# Searching crystals that contain magnesium for a given formation energy

We look among 9 crystals that contain magnesium for one whose formation energy equals -2.894 eV/atom to within 0.090 eV/atom. Each candidate in turn receives a SevenNet-0 calculation in SevenNet 0.13.0.

The table below lists the volume per atom for every candidate, taken from earlier calculations.

| candidate | structure | volume per atom (Å³) |
|---|---|---|
| MgIn2SnO6 | P-6m2 | 13.100 |
| MgGa2Se4 | I-4 | 26.206 |
| Mg3Zr2O7 | Cmc2_1 | 11.739 |
| Mg2SiSnSb4 | I-4 | 33.617 |
| Mg6SeS5 | P3m1 | 23.721 |
| MgZnIn4O8 | F-43m | 13.274 |
| Mg2HfTiO6 | Fm-3m | 12.365 |
| MgZnF4 | P-42_1m | 11.767 |
| MgZn2CdTe4 | Cm | 32.370 |

Within crystals that contain magnesium, a crystal with a larger volume per atom mostly also has a higher formation energy, according to earlier results. The choice of the next candidate rests on this.

We begin with Mg2SiSnSb4, which gives -0.100 eV/atom. This result is too high, so we turn to a crystal with a smaller volume per atom: Mg3Zr2O7, whose volume per atom is 11.739 Å³. It gives -2.955 eV/atom. This crystal matches the target -2.894 eV/atom and ends the search after two runs.